Finding the strain along [0001] under uniaxial stress at which AuSn (NiAs type) reaches a target density

This workflow looks for the strain along [0001] under uniaxial stress that brings the density of AuSn (NiAs type) to 11.36 g/cm³, allowing a deviation of 0.01 g/cm³, and answers the question with r2SCAN calculations in the unnamed code. No runs can be made between the listed settings, which are -1, -0.5, 0, +0.5 and +1 %.

The search begins at +0.5 %, where the calculation gives 11.39 g/cm³.
It is known that stretching a crystal usually lowers its density. With the value so far too high, the workflow continues on the side this indicates and calculates +1 %, which yields 11.37 g/cm³.
The value is close enough to the target, and the workflow ends the search at this point.